The task is to find which of 13 crystals that contain antimony has a band gap of 0.885 eV, within 0.050 eV. The band gap is calculated for one candidate at a time with GLLB-SC in GPAW. All calculations start from geometries relaxed with LDA.

The mean atomic mass of each candidate, known beforehand, is given in the table below.

```
candidate           mean atomic mass (u)
GaBSbP (P3m1)                         58
GaSb (zinc blende)                    96
Ta2VSbO10 (Pm)                        50
Bi4Sb4Te10SeS (P1)                   135
Al3GaSbAs3 (Cm)                       62
B3SbAs2 (Imm2)                        51
SbAs5Te5Se4 (Cm)                      97
Al5InSb6 (P31m)                       82
LiZnSb (P6_3mc)                       65
Ag3SbS3 (R3c)                         77
AlGa3Sb4 (Amm2)                       90
Bi2Sb2Te5Se (P1)                     138
B2SbAs (R3m)                          55
```

In earlier work on crystals that contain antimony, crystals with a higher mean atomic mass have mostly shown a smaller band gap. The next candidate is chosen with this in mind.

The search began with Ta2VSbO10. Its band gap came out as 2.093 eV. The result exceeds the target. The next candidate is therefore SbAs5Te5Se4, whose mean atomic mass is higher at 97 u. Its result was 0.154 eV. The straight line through the two latest results met the target at a mean atomic mass of about 79 u, and Ag3SbS3, at 77 u, was the nearest candidate left. It gave 0.919 eV. The result matches the target of 0.885 eV, so this is the crystal that was looked for. The search took three runs.